Among 12 crystals that contain titanium, which has a formation energy of -1.310 eV/atom, within 0.100 eV/atom? We calculate the formation energy for one candidate after another with PBE in VASP. From earlier calculations, the candidates have the following mean nearest-neighbour distance:

```
candidate  structure  mean nearest-neighbour distance (Å)
Ti2Ga       P6_3/mmc                                 2.65
Ti2Mo2CN3       P3m1                                 2.16
Hf3TiC2N2       P4mm                                 2.20
LuTiB2O6         R-3                                 1.54
TiWN          P4/nmm                                 2.16
Ti4CrWN6        C2/m                                 2.10
TiAl3Ru2        Pmmm                                 2.58
Hf2TiN3         C2/c                                 2.20
HfTiNbN3        P3m1                                 2.18
HfTi2SnO8       P3m1                                 1.85
TiNbMo2O8       Cmm2                                 1.97
TiIn6W          C2/m                                 2.97
```

Among crystals that contain titanium, a larger mean nearest-neighbour distance mostly goes with a higher formation energy, according to earlier results. The search uses this rule.

A first calculation, for LuTiB2O6, yields a formation energy of -2.866 eV/atom.

The result is below target, so a larger mean nearest-neighbour distance is called for. Ti4CrWN6 has 2.10 Å and comes out at -1.223 eV/atom.

The search therefore ends with this crystal.